The question here is at which biaxial strain in the (11-20) plane the volume per atom of WMoN2 (R3) reaches 10.15 Å³, within 0.02 Å³. Calculations with PBEsol in the unnamed code are used to answer it. Calculations are available only at the following settings: -1.2, 0, +1.2 and +2.4 %.

Starting at 0 %, the result is 9.86 Å³. The value so far is too low. Since stretching a crystal usually gives it more volume, the next setting to try is +2.4 %, which gives 10.16 Å³. Since this agrees with 10.15 Å³ within the tolerance, the search is complete after two runs. If exactly 10.15 Å³ is wanted, interpolation between the runs suggests about +2.32 %.